**Finding the strain along [11-20] under uniaxial stress that gives TiSiC2 (P3m1) a chosen volume per atom**

This section searches for the strain along [11-20] under uniaxial stress that brings the volume per atom of TiSiC2 (P3m1) to 11.76 Å³, to within 0.01 Å³, using r2SCAN calculations in VASP. For this question the available settings are 0, +0.75, +1.5 and +2.25 %. No other values can be computed.

A first run is made at 0 %. It gives 11.67 Å³. Here the value is too low, and stretching a crystal usually gives it more volume. This points to +0.75 % as the next setting, which yields 11.70 Å³. The last two results, joined by a straight line, reach the target at about +2.25 %. A run at +2.25 %, the nearest setting, gives 11.76 Å³. This meets the target of 11.76 Å³ within the tolerance, and no further runs are needed.